The question here is the biaxial strain in the (0001) plane at which LiAlO2 (R-3m) attains a maximum zone-centre phonon frequency without LO shift of 704.0 cm⁻¹, within 1.0 cm⁻¹, and it is answered by calculations with PET-OMat-S in UPET 0.3.1. Runs could be performed at -1, -0.5, 0, +0.5 and +1 % and at no other settings.

To begin with, a run at 0 % gives 698.2 cm⁻¹. The value falls short of the target, and with only one run the direction is unknown. A second run at -0.5 % gives 704.3 cm⁻¹.

Since this is within the tolerance of the target value, the search was complete after two runs. By interpolation, the value would be exactly 704.0 cm⁻¹ at about -0.475 %.